Tuning the mean nearest-neighbour distance of AlAs (wurtzite) through the shear strain between [0001] and [11-20]

The aim of this part of the work was to locate the shear strain between [0001] and [11-20] for which the mean nearest-neighbour distance of AlAs (wurtzite) equals 2.452 Å within a tolerance of 0.001 Å. The calculations were carried out with PBEsol in VASP 6.6.1. Since runs are possible only at 0, +1.5, +3 and +4.5 %, the answer is restricted to these values.

The first calculation, at +1.5 %, gives 2.455 Å.

The result lies above the target. Because one run alone does not indicate the direction of change, we carried out a second calculation at +4.5 %, which yields 2.449 Å.

A straight line through the last two results reaches the target at about +3.0 %. The nearest available setting is +3 %, which gives 2.452 Å.

This is close enough to the target of 2.452 Å to fall within the tolerance, which ended the search.